Selecting one of the crystals that contain oxygen by its Debye temperature

The question was which of 12 crystals that contain oxygen had a Debye temperature of 374.6 K, within 9.0 K. The Debye temperature was calculated with PET-OMAD-S in UPET 0.3.1, one candidate at a time. The values of the mean atomic mass, known in advance for each candidate, are collected below.

| candidate | structure | mean atomic mass (u) |
|---|---|---|
| HfSiO4 | I4_1/amd | 45.10 |
| BaSrO2 | P-3m1 | 64.24 |
| TaVAl2O8 | P2 | 34.49 |
| CaTa2O6 | P-31m | 55.33 |
| Li6WSiO8 | Pm | 23.85 |
| BaZrO3 | I4/mcm | 55.31 |
| ZrSO | P2_13 | 46.43 |
| MoGeO4 | I-4m2 | 38.76 |
| WGeO5 | Amm2 | 48.07 |
| LuTaO4 | C2/c | 69.99 |
| Lu2VAsO8 | I-4m2 | 50.32 |
| InBO3 | R-3c | 34.73 |

Previous results had indicated that, among crystals that contain oxygen, a higher mean atomic mass usually meant a lower Debye temperature, and candidates were chosen with this in view.

1. The search began with InBO3, which gave 557.7 K.
2. As the value was above the target, BaSrO2 was calculated next, having a higher mean atomic mass, 64.24 u. It gave 306.5 K.
3. By a linear estimate through the last two results, the target lay at a mean atomic mass of about 56.24 u. Of those not yet calculated, CaTa2O6, at 55.33 u, came closest. It gave 383.5 K.

This crystal was therefore the one sought, and the search ended after three runs.